**A worked example: the volume per atom of Al4C3 (R-3m) as a function of the biaxial strain in the (10-10) plane**

The task: find the biaxial strain in the (10-10) plane at which Al4C3 (R-3m) has a volume per atom of 11.108 Å³, give or take 0.030 Å³. Calculations with r2SCAN, run in VASP, will answer it. Keep in mind that runs can only be done at the following settings: -3, -2, -1 and 0 %.

At −3 %, the first run comes out at 10.927 Å³.

So far the value is too low. Since stretching a crystal usually gives it more volume, the next setting should lie on the side this points to, so we try −1 %. It gives 11.258 Å³.

Next, we draw a straight line through the last two points. It meets the target near −1.9 %, so we run at −2 %, the closest setting, and get 11.091 Å³.

We are now within the tolerance, which ends the search after three runs.